This search seeks the biaxial strain in the (11-20) plane for which the mean nearest-neighbour distance of Sn3N4 (P6_3/m) equals 2.057 Å within 0.001 Å. All runs are PBE calculations in VASP. Only the settings -2, -1, 0, +1 and +2 % are available for calculation.

The first run, at 0 %, gives 2.051 Å.

The search has so far given a value that is too low. We used the fact that stretching a crystal usually moves its atoms apart to choose the next setting. That setting is +1 %. The result is 2.057 Å.

This result matches the target of 2.057 Å within the tolerance. The search ends here, after two runs.